Among crystals that contain boron, a crystal with the wanted formation energy

Among 10 crystals that contain boron, we look for one whose formation energy comes to -0.4304 eV/atom, with a tolerance of 0.0400 eV/atom. We compute the formation energy candidate by candidate, using rev-vdW-DF2 in VASP. The following table shows the volume per atom of the candidates, which earlier calculations provide.

```json
[
  {"candidate": "B6PN5 (P-6m2)", "volume per atom (Å³)": 10.235},
  {"candidate": "BN (wurtzite)", "volume per atom (Å³)": 5.939},
  {"candidate": "GaIn2B3N6 (P-6)", "volume per atom (Å³)": 13.313},
  {"candidate": "ScB2N3 (Amm2)", "volume per atom (Å³)": 9.403},
  {"candidate": "ScAl3B2N6 (P3m1)", "volume per atom (Å³)": 9.632},
  {"candidate": "InB2PN2 (P3m1)", "volume per atom (Å³)": 10.291},
  {"candidate": "YAlBN3 (P3m1)", "volume per atom (Å³)": 10.667},
  {"candidate": "Al2B4As3N3 (Amm2)", "volume per atom (Å³)": 15.098},
  {"candidate": "InBSb2 (Pmma)", "volume per atom (Å³)": 26.522},
  {"candidate": "Al3B3SbN5 (Amm2)", "volume per atom (Å³)": 12.589}
]
```

For crystals that contain boron, earlier results link a larger volume per atom to a higher formation energy in most cases, and this guides the choice.

We begin the search with GaIn2B3N6. Its formation energy comes out as -0.3178 eV/atom. Because the result is too high, we move to a smaller volume per atom and choose Al3B3SbN5 (12.589 Å³). Its result is -0.4076 eV/atom. The result falls within the tolerance, so this is the crystal the search is after.